Searching over the biaxial strain in the (0001) plane to reach a target product of resistivity and mean free path for Mg (hcp)

We searched for the biaxial strain in the (0001) plane at which Mg (hcp) had a product of resistivity and mean free path of 9.61 ×10⁻¹⁶ Ω m², allowing a deviation of 0.02 ×10⁻¹⁶ Ω m². All runs used PBE+D3 in VASP. We could only run calculations at 0, +0.5, +1 and +1.5 %, so we limited the search to these settings.

Our first run was at +1.5 %. It gave 9.55 ×10⁻¹⁶ Ω m².

We had started at one end of the range, and the result there was already too low. Because no setting lay further out on that side, the search could only continue in the other direction. The next run used +1 % and returned 9.61 ×10⁻¹⁶ Ω m².

That was close enough, and the search ended here.